### Finding the biaxial strain in the (001) plane that gives TaAlPb2O6 (P4/mmm) a chosen volume per atom

Which biaxial strain in the (001) plane gives TaAlPb2O6 (P4/mmm) a volume per atom of 12.27 Å³, within 0.01 Å³? To find out, we calculate the volume per atom with r2SCAN in VASP at several settings. Only the settings -1, -0.5, 0, +0.5 and +1 % are open to calculation, and no values in between can be tried.

The first run, at +0.5 %, gives 12.31 Å³. So far the value is too high. Physics gives a clear hint here: stretching a crystal usually gives it more volume. Following that hint, we move to -0.5 % and obtain 12.17 Å³. The last two points, joined by a straight line, reach the target at about +0.21 %. At 0 %, the nearest setting, the result is 12.24 Å³. Here the search cannot succeed. The target of 12.27 Å³ falls between the results for the adjacent settings 0 % and +0.5 %, and neither is within the tolerance. The nearer result belongs to 0 % and is 12.24 Å³. A straight-line estimate puts the target at about +0.21 %.

Here are all the runs from this section, arranged in the order in which they were performed.

| strain (%) | volume per atom (Å³) |
|---|---|
| 0.5 | 12.31 |
| -0.5 | 12.17 |
| 0 | 12.24 |